For Lu2O3 (P-3m1), the aim is to locate the biaxial strain in the (0001) plane at which the minimum direct gap equals 3.756 eV within 0.004 eV. The runs below were done with PBE+D3 in SIESTA 5.4.2. Calculations for this entry are available only at -1.5, -0.75, 0, +0.75 and +1.5 %.

A first calculation at +0.75 % returns 3.738 eV. Since the result is too low and one run cannot indicate the direction, -0.75 % is tried next, with the result 3.778 eV. Taking a straight line through the previous two runs, the target falls at about +0.08 %, and the closest setting that can be used, 0 %, produces 3.756 eV. The result lies within the allowed deviation from the target, so the search ends after three runs.